## Target effective hole mass within a set of crystals that contain cadmium

This report tracks a search among 12 crystals that contain cadmium for an effective hole mass of 1.246 mₑ within 0.040 mₑ, using PBE in SIESTA 5.4.2, one candidate per run. The table lists the band gap of each candidate as obtained in earlier calculations.

| candidate | band gap (eV) |
|---|---|
| ZnCd4SeS4 (Cm) | 1.01 |
| Sc4CdAs4S (R3m) | 1.41 |
| Zn3CdO4 (Amm2) | 0.49 |
| Mg3CdSi2Ge2N8 (P1) | 2.26 |
| ZnCd3Hg2Te6 (P3m1) | 0.30 |
| ZnCdSnO3 (Pmm2) | 0.53 |
| Be3CdSe2S2 (P3m1) | 2.24 |
| TiCdSb2S6 (R3) | 0.82 |
| Zn3CdSe2S2 (P3m1) | 1.41 |
| Cd2SeS (Cm) | 0.86 |
| K2CdHgCl6 (P4/mmm) | 0.43 |
| ZnAl3GaCdO8 (P-1) | 1.89 |

For crystals that contain cadmium, earlier results link a larger band gap mostly to a larger effective hole mass. The next candidate is chosen accordingly.

Run 1, K2CdHgCl6: 0.535 mₑ.

Since the value is too low, we pick Zn3CdSe2S2, whose band gap is larger at 1.41 eV. The result is 0.321 mₑ.

Contrary to the rule of thumb, Zn3CdSe2S2 moved the result away from the target. Band gap alone does not decide it, and we go on. Since the value is too low, we pick Be3CdSe2S2, whose band gap is larger at 2.24 eV. The result is 0.677 mₑ.

Too low. We move to a larger band gap and take Mg3CdSi2Ge2N8 (2.26 eV), which gives 1.208 mₑ.

That matches the target of 1.246 mₑ, so this crystal is the one sought. The search ends after four runs.